Using HSE06@PBE in GPAW, we calculate the ionisation energy of 10 films with (11-20) faces one by one until a value of 7.715 eV, within 0.100 eV, turns up. These calculations start from structures that had already been relaxed with PBEsol.

Earlier calculations give the following values of band gap for the candidates:

```json
[
  {"candidate": "AlGa2P3(11-20)", "crystal structure": "P3m1", "film": "7.7 Å", "band gap (eV)": 1.93},
  {"candidate": "InAgGe2O6(11-20)", "crystal structure": "R-3", "film": "7.8 Å", "band gap (eV)": 2.52},
  {"candidate": "AlGaIn2O6(11-20)", "crystal structure": "R-3", "film": "5.3 Å", "band gap (eV)": 3.10},
  {"candidate": "Si2PbC3(11-20)", "crystal structure": "P3m1", "film": "9.9 Å", "band gap (eV)": 0.88},
  {"candidate": "HfSiC2(11-20)", "crystal structure": "P6_3mc", "film": "8.4 Å", "band gap (eV)": 1.26},
  {"candidate": "AlInO3(11-20)", "crystal structure": "R3c", "film": "10.3 Å", "band gap (eV)": 3.38},
  {"candidate": "CdPbSeS(11-20)", "crystal structure": "R3m", "film": "6.1 Å", "band gap (eV)": 2.73},
  {"candidate": "Si2Ge(11-20)", "crystal structure": "P-3m1", "film": "7.8 Å, H-capped", "band gap (eV)": 1.83},
  {"candidate": "Zn2TeSe(11-20)", "crystal structure": "R3m", "film": "4.1 Å", "band gap (eV)": 3.29},
  {"candidate": "CaMgS2(11-20)", "crystal structure": "R-3m", "film": "7.7 Å", "band gap (eV)": 3.31}
]
```

For films with (11-20) faces, earlier results show that the ionisation energy is mostly higher where the band gap is larger. We let this guide the search. First up is AlGa2P3(11-20), which gives 5.937 eV. That's too low, so next is a crystal with a larger band gap: AlGaIn2O6(11-20), at 3.10 eV. It gives 7.625 eV. The result is close enough to 7.715 eV, so we have found the crystal we were after.